Search over biaxial strain in the (0001) plane for a given density of VMoN2 (P-6m2)

For VMoN2 (P-6m2), the biaxial strain in the (0001) plane is sought at which the density equals 8.076 g/cm³ within 0.009 g/cm³. The search uses PBEsol as implemented in VASP. Calculations can be run only at the following settings: -1.5, -1, -0.5 and 0 %.

Run one is made at -0.5 % and gives 8.013 g/cm³. It is known that stretching a crystal usually lowers its density. With the present value too low, the search therefore moves to -1.5 %, which returns 8.132 g/cm³. The last two points, joined by a straight line, meet the target at around -1.03 %. Taking the nearest available setting, -1 %, the result is 8.072 g/cm³. This is within tolerance of the target, so the search ends here.